Using LDA in Quantum ESPRESSO 7.5, the band gap of 8 crystals of space group P3m1 that contain selenium is calculated one candidate at a time until one lies within 0.050 eV of 1.002 eV. All calculations start from structures relaxed with PBE. The table below gives the known mean atomic mass of every candidate.

```
candidate  mean atomic mass (u)
Cd5PbSe6                  103.6
CdSnSe2                    97.3
MgCdSeS                    61.9
Cd2SeS                     84.0
HgCdSe2                   117.7
Zn2SeS                     60.4
MgCdSe2                    73.7
Hg2SeS                    128.1
```

Earlier results for crystals of space group P3m1 that contain selenium show that those with a higher mean atomic mass mostly have a smaller band gap. This trend guides the choice of candidates. We start with HgCdSe2, which gives 0.000 eV. Being below the target, this calls for a lower mean atomic mass. MgCdSe2, at 73.7 u, gives 1.023 eV. This crystal meets the target of 1.002 eV within the tolerance, and the search stops.